Finding the biaxial strain in the (010) plane that gives CoNi2PdSi8 (Cm) its target density

We look for the biaxial strain in the (010) plane that gives CoNi2PdSi8 (Cm) a density of 5.16 g/cm³, to within 0.01 g/cm³, using PBEsol in Quantum ESPRESSO 7.5. The setup allows runs at -0.8, 0, +0.8 and +1.6 % and at no other settings.

We start at 0 % and get 5.21 g/cm³. The value so far is too high. Since stretching a crystal usually lowers its density, the next run moves to +0.8 %, which gives 5.16 g/cm³. The value is close enough to 5.16 g/cm³, so the search closes after two runs.